### BaSrRu2O6 (Amm2): finding the biaxial strain in the (001) plane that gives the wanted in-plane stress

Target: an in-plane stress of 8.2 GPa for BaSrRu2O6 (Amm2), within 0.8 GPa. To get there, the biaxial strain in the (001) plane is changed and each run is calculated in VASP 6.6.1 with PBEsol. The available settings are -2.4, -1.2, +1.2 and +2.4 %, and no others can be run.

The first setting tried is +1.2 %, which gives 3.9 GPa. Current value too low. As more stretching needs more tensile stress, +2.4 % is the setting to try now. It gives 7.7 GPa. Close enough to 8.2 GPa. Stopped after two runs.